For Re (hcp), the density depends on the biaxial strain in the (0001) plane. We look for the setting that gives 21.6 g/cm³, within 0.1 g/cm³, using PBEsol in the unnamed plane-wave code. Only a fixed set of settings can be run: -2.4, -1.2, 0, +1.2 and +2.4 %.

The search begins at 0 %, and this run gives 21.2 g/cm³.
Here the result is too low. Since stretching a crystal usually lowers its density, we can tell where to look rather than guess. The next run uses -2.4 %, and it yields 22.0 g/cm³.
Drawing a straight line through the last two results, we expect the target near -1.2 %. We run at -1.2 %, the closest setting available, and obtain 21.6 g/cm³.
At -1.2 % we obtain 21.6 g/cm³, and the target is met. In total the search took three runs.

The table below lists every run described above, in the order in which it was made.

```
strain (%)  density (g/cm³)
0                      21.2
-2.4                   22.0
-1.2                   21.6
```